**Selecting from crystals that contain titanium by heat capacity at 300 K**

Among 16 crystals that contain titanium, a crystal with a heat capacity at 300 K of 24.0 J/(K·mol of atoms), within 0.3 J/(K·mol of atoms), was sought. Candidates were calculated one after another with PET-OMAD-S in UPET.

Before the search, the volume per atom of every candidate was available from earlier work, and these values were tabulated as follows.

| candidate | structure | volume per atom (Å³) |
|---|---|---|
| TiTaAl6 | Cmmm | 15.582 |
| HfTi3B8 | P6/mmm | 8.759 |
| TiSi3C4 | P3m1 | 10.991 |
| TiNbRu2 | Heusler | 14.842 |
| TiSi | Pnma | 14.506 |
| TiAs | NiAs type | 17.049 |
| Ti2BeRu | P4/mmm | 13.508 |
| TiMo | Cmmm | 15.370 |
| TiAlN2 | I-42d | 11.239 |
| TiS | WC type | 14.305 |
| TiSO | P2_13 | 12.887 |
| Ti3InN4 | Pm-3m | 10.196 |
| Ba2HfTiO6 | Fm-3m | 13.389 |
| CaTiO3 | R-3 | 11.914 |
| LuTiN2 | P4/mmm | 10.875 |
| Ti3Sb | Pm-3n | 17.090 |

For crystals that contain titanium, a larger volume per atom had mostly coincided with a higher heat capacity at 300 K in earlier results, so candidates were selected with this in mind. The calculation for TiSi3C4, the first candidate, gave 15.0 J/(K·mol of atoms). This was too low, so a crystal with a larger volume per atom was tried next: Ti3Sb, with a volume per atom of 17.090 Å³. It gave 24.0 J/(K·mol of atoms). It was thus the crystal the search had aimed at, and no further candidates were examined.